Selecting among crystals that contain tellurium by Fermi velocity

Which of 10 crystals that contain tellurium has a Fermi velocity of 4.64 ×10⁵ m/s, within 0.10 ×10⁵ m/s? The candidates were calculated one at a time with LDA in FLEUR to answer this. The geometries were taken from an earlier relaxation with rVV10.

For every candidate, the table below gives the mean atomic mass, which was known beforehand.

```
candidate	structure	mean atomic mass (u)
IrTe2	CdI2 type	149.1
RhTe2	CdI2 type	119.4
CrTe2	CdI2 type	102.4
HgSnTeSe	R3m	131.5
CdSnTeSe	R3m	109.4
TiTe2	CdI2 type	101.0
MoTe2	CdI2 type	117.0
FeTe	P4/nmm	91.7
ZrTe2	CdI2 type	115.5
GeTe	zinc blende	100.1
```

For crystals that contain tellurium, previous results indicate that the Fermi velocity is mostly higher when the mean atomic mass is higher, and the search made use of this. Starting with FeTe, the calculation yields 2.42 ×10⁵ m/s. As the result falls short of the target, RhTe2, with a higher mean atomic mass of 119.4 u, is calculated next and gives 5.56 ×10⁵ m/s. Drawing a straight line through the last two points gives a mean atomic mass of roughly 111.3 u for the target, and the nearest remaining candidate, CdSnTeSe (109.4 u), yields 4.70 ×10⁵ m/s. The value is close enough to 4.64 ×10⁵ m/s to identify this crystal as the one sought, after three runs.